# Finding a crystal with a set maximum zone-centre phonon frequency without LO shift among crystals of space group R3m

Which of these 8 crystals of space group R3m has a maximum zone-centre phonon frequency without LO shift of 201.00 cm⁻¹, to within 20.00 cm⁻¹? We work through them one at a time with PBEsol in the unnamed plane-wave code.

From earlier calculations we already know the bulk modulus of every candidate. Here they are:

<table>
<tr><th>candidate</th><th>bulk modulus (GPa)</th></tr>
<tr><td>AlInSbN</td><td>71</td></tr>
<tr><td>TaMoCN</td><td>305</td></tr>
<tr><td>ZnGaIn3CdO8</td><td>149</td></tr>
<tr><td>Ga7Sb6As</td><td>54</td></tr>
<tr><td>Al2CS</td><td>98</td></tr>
<tr><td>MgZnO2</td><td>131</td></tr>
<tr><td>Cd3Hg2Te5</td><td>42</td></tr>
<tr><td>Zn4CdS5</td><td>74</td></tr>
</table>

Among crystals of space group R3m, a higher bulk modulus mostly goes with a higher maximum zone-centre phonon frequency without LO shift, according to earlier results. This tells us where to look first.

1. We start with Zn4CdS5, which gives 343.09 cm⁻¹.
2. To bring the value down we choose a lower bulk modulus: Cd3Hg2Te5 has 42 GPa and gives 153.56 cm⁻¹.
3. Fitting a straight line to the last two results gives an estimated bulk modulus of 50 GPa. Ga7Sb6As, at 54 GPa, is the best match left. It yields 246.45 cm⁻¹.

No crystal was found in this search. The rule we followed, read together with the values calculated so far, puts the bulk modulus of the wanted crystal between 42 GPa and 54 GPa. We have no untried candidate in that interval, so the search stops. Of everything computed, Ga7Sb6As came nearest, with 246.45 cm⁻¹.